### Finding the biaxial strain in the (001) plane that gives Mg4ZnCdO6 (Pm) a target effective hole mass

At which biaxial strain in the (001) plane does the effective hole mass of Mg4ZnCdO6 (Pm) come to 1.81 mₑ, within 0.01 mₑ? We answer this with calculations using mBJ in VASP 6.6.1. We first relax all structures with r2SCAN and then run the calculations on them. Runs are possible only at -1, -0.5, 0 and +0.5 %, and the search therefore stays within this set.

The first run, at 0 %, gives 1.76 mₑ. We are below the target and do not yet know the direction, so we probe −0.5 %. The result is 1.68 mₑ. The last two runs define a line that meets the target at roughly +0.31 %. We take the nearest setting, +0.5 %, and get 1.81 mₑ. That meets the tolerance, so no further run is needed.